# Finding the biaxial strain in the (0001) plane that gives ZrHfCN (R3m) a chosen mean nearest-neighbour distance

For ZrHfCN (R3m), we look for the biaxial strain in the (0001) plane at which the mean nearest-neighbour distance comes to 2.324 Å, within 0.002 Å. Each run is a calculation with PBE in VASP. Calculations are available only at the following settings: -2, -1, 0, +1 and +2 %.

At 0 %, the first calculation gives 2.300 Å.

The value so far is too low. Since stretching a crystal usually moves its atoms apart, the next setting should lie on the side this indicates, so we try +2 %. It gives 2.323 Å.

The search therefore ends after two runs, since the result is within the tolerance.